Objective: the biaxial strain in the (001) plane at which Fe3Ni5Pt2 (C2/m) has a volume per atom of 12.565 Å³, to within 0.020 Å³. Method: PBE as implemented in VASP. Calculations are available only at the following settings: 0, +1.5, +3 and +4.5 %.

The first setting, +4.5 %, yields 12.618 Å³. The current value is too high. Since stretching a crystal usually gives it more volume, the next run uses +3 % and gives 12.563 Å³.

This lies within the tolerance, and the search ends. The interpolated setting for exactly 12.565 Å³ is about +3.05 %.